## Finding the pressure that gives Sc3GaO6 (R-3) a chosen minimum optical phonon frequency

The question is: what pressure brings the minimum optical phonon frequency of Sc3GaO6 (R-3) to 171 cm⁻¹, to within 1 cm⁻¹? The calculations use PBE in the unnamed code. Runs can be done at 0, 3, 6 and 12 GPa, and at no other setting.

The first setting tried is 0 GPa, which gives 159 cm⁻¹. The result of the first run, made at the edge of the range of settings, was below the target. This leaves settings on one side only. Of these, 6 GPa is run next, with the result 172 cm⁻¹. The result meets the target of 171 cm⁻¹ within the tolerance. The search stops here.